This search looks among 14 crystals of three elements for one whose refractive index equals 2.479, within 0.060. Candidates are calculated one after the other with PBEsol in Quantum ESPRESSO. The crystal structures used here were relaxed beforehand with PBE. Before the search begins, the minimum direct gap of each candidate is taken from earlier calculations and listed in the table that follows.

```
candidate     structure  minimum direct gap (eV)
LaYO3              P3m1                    4.362
K2CO3          P6_3/mmc                    3.240
SrTiO3             Amm2                    2.489
SrMg2N2           P-3m1                    1.669
KBrO3               R3m                    3.838
H4NF             P6_3mc                    6.329
HfSnO4            F-43m                    3.699
ScInN2             Pmmn                    1.798
HfPtSi     half-Heusler                    2.119
BaBrF            P4/nmm                    4.730
BaTiO3              R3m                    3.029
Mg3ZnO4           P-43m                    2.570
TaAlO4            I-4m2                    2.502
Y2InN3            P-3m1                    1.943
```

Previous results for crystals of three elements point to a common trend, in which candidates with a larger minimum direct gap mostly have a lower refractive index. This trend is used to pick the next candidate.

The first calculation is for KBrO3. Its refractive index comes out as 1.660. The result is below the target. The search therefore moves to a crystal with a smaller minimum direct gap, SrTiO3 (2.489 eV), which gives 2.439. With this result inside the tolerance, the crystal is identified, and the workflow stops after two runs.